At which strain along [0001] under uniaxial stress does the mean nearest-neighbour distance of Ga2In2AsP3 (R3m) reach 2.493 Å, within 0.002 Å? I ran GFN1-xTB calculations in tblite 0.8.0 to find out. The runs are limited to the following settings: -3, -1.5, 0, +1.5 and +3 %.

Starting at +3 % gives 2.507 Å.

The value so far is too high. Since stretching a crystal usually moves its atoms apart, the next run goes to +1.5 %, which gives 2.493 Å. Good enough. The search ends here, after two runs in total.